# Finding the biaxial strain in the (0001) plane that gives ZnBeSe2 (R3m) a set mean nearest-neighbour distance

The aim is to find the biaxial strain in the (0001) plane that gives ZnBeSe2 (R3m) a mean nearest-neighbour distance of 2.2792 Å, to within 0.0008 Å. We run calculations with PET-OMAD-S in UPET to find it. Only the following settings are possible for the runs: 0, +0.5, +1 and +1.5 %.

The first result, at 0 %, is 2.2774 Å. The result was too low, so the setting had to change. From physics, stretching a crystal usually moves its atoms apart. This points to +1 %, which gave 2.2852 Å.

One of the runs at 0 % and +1 % is too high and one is too low. So we choose +0.5 %, between them. The result is 2.2813 Å. Between 0 % and +0.5 % there is no other setting. The target of 2.2792 Å lies between their results, but neither is within the tolerance. The closest is 0 %, with 2.2774 Å. A linear estimate gives about +0.23 %.

The next table shows every run in the order it was done.

```
strain (%)	mean nearest-neighbour distance (Å)
0	2.2774
1	2.2852
0.5	2.2813
```